## Control of mean nearest-neighbour distance in BaNi2As2 (I4/mmm) by biaxial strain in the (001) plane

At which biaxial strain in the (001) plane does the mean nearest-neighbour distance of BaNi2As2 (I4/mmm) come to 2.544 Å, within 0.001 Å? Calculations with LDA, performed in SIESTA, are used to answer this. Only the following settings can be evaluated: 0, +0.75, +1.5 and +2.25 %.

A first calculation at 0 % yields 2.531 Å.

With the result too low, the next setting is chosen on the side indicated by physics: stretching a crystal usually moves its atoms apart. The run at +0.75 % returns 2.537 Å.

A straight line through the last two runs reaches the target at about +1.63 %. The nearest available setting is +1.5 %, which gives 2.544 Å.

This is within the tolerance of the target, and the search ends.